The aim is to find, among 9 silicon-doped crystals, a crystal with a substitution energy of 1.0 eV, allowing 0.1 eV. Calculations with r2SCAN in the unnamed plane-wave code are done for one candidate after another.

For each candidate, the table below lists the change in volume per atom obtained in earlier calculations.

| candidate | crystal structure | defect | change in volume (%) |
|---|---|---|---|
| Ga4InCu3O8 | Pmm2 | Si-doped, cell of 32 atoms | -0.94 |
| Ba2SnO4 | I4/mmm | Si-doped, cell of 35 atoms | -3.25 |
| ZnGeAs2 | I-42d | Si-doped, cell of 40 atoms | -0.48 |
| Al3Cu2 | P-3m1 | Si-doped, cell of 30 atoms | -0.26 |
| AlInBiAs | R3m | Si-doped, cell of 28 atoms | -0.27 |
| La2MgGeO6 | R-3 | Si-doped, cell of 40 atoms | -1.41 |
| SnS2 | Fd-3m | Si-doped, cell of 24 atoms | -3.04 |
| Ca2SnO4 | Pbam | Si-doped, cell of 28 atoms | -3.83 |
| Ga2Te3 | I4_1md | Si-doped, cell of 30 atoms | -0.37 |

Earlier results for silicon-doped crystals show that those with a larger change in volume per atom mostly have a higher substitution energy. This trend guides the choice among the candidates.

The first candidate is Si-doped La2MgGeO6, and its substitution energy comes out as -3.1 eV. This is too low, so a crystal with a larger change in volume per atom is chosen next: Si-doped Al3Cu2, with a change in volume per atom of -0.26 %. It gives 1.1 eV. The search thus ends with this crystal, which matches the target of 1.0 eV within the tolerance. In total it took two runs.